### Finding the biaxial strain in its plane that gives Ga3Se2S (single layer) a wanted minimum direct gap

Here we search for the biaxial strain in its plane that gives Ga3Se2S (single layer) a minimum direct gap of 2.4 eV, within 0.1 eV, using PBE in GPAW 26.7.0. Only the settings -1.5, 0, +1.5 and +3 % are available for runs.

A first run at 0 % gives 2.1 eV.

We are too low, and a single run says nothing about the direction. So we also run at +1.5 %, which gives 1.8 eV.

From the last two runs, a linear estimate puts the target at about -1.5 %. At -1.5 %, the nearest available setting, the result is 2.4 eV.

This is within the tolerance, so the search stops here.

The runs described above appear below in the same order as they were made.

\begin{tabular}{lr}
\hline
strain (\%) & minimum direct gap (eV) \\
\hline
0 & 2.1 \\
1.5 & 1.8 \\
-1.5 & 2.4 \\
\hline
\end{tabular}